Here, 12 sheets that contain zirconium are candidates, and the task is to find one whose ionisation energy is 6.071 eV, within 0.040 eV. Ionisation energy is calculated for each in turn with LDA in GPAW 26.7.0. Structures used here come from an earlier relaxation with r2SCAN+D3(BJ). From earlier calculations, the band gap is known for every candidate:

| candidate | form | band gap (eV) |
|---|---|---|
| ZrPbBr6 | 2 layers | 2.598 |
| ZrHf2Se2S4 | 2 layers | 0.721 |
| ZrHf4Se10 | 2 layers | 0.359 |
| ZrSe3 | 2 layers | 0.277 |
| ZrHfSe2S2 | single layer | 0.559 |
| ZrSeS | 2 layers | 0.591 |
| ZrS3 | 2 layers | 0.971 |
| ZrHfSe4 | single layer | 0.355 |
| ZrSn3S8 | 2 layers | 0.590 |
| ZrHfSn2S8 | 2 layers | 1.119 |
| ZrHfSe3S | 3 layers | 0.372 |
| ZrIN | 2 layers | 1.211 |

In earlier results for sheets that contain zirconium, crystals with a larger band gap mostly show a higher ionisation energy, and the candidates are chosen accordingly. First, ZrHfSe3S is calculated, giving 5.887 eV. Too low. Next comes ZrSeS, whose band gap is larger at 0.591 eV, and it gives 6.111 eV. This matches the target of 6.071 eV within the tolerance, and after two runs the crystal sought has been found.